We sought the biaxial strain in the (0001) plane at which the in-plane stress of In2AsN (P3m1) reached 1.67 GPa to within 0.20 GPa, using PBE calculations in Quantum ESPRESSO. The available runs covered -1.5, -0.75, +0.75 and +1.5 % and no other settings.

Starting at +0.75 %, we obtained 0.82 GPa.

The value was too low. Since more stretching needs more tensile stress, the next run used +1.5 %, which gave 1.61 GPa. The value was within the tolerance, which ended the search.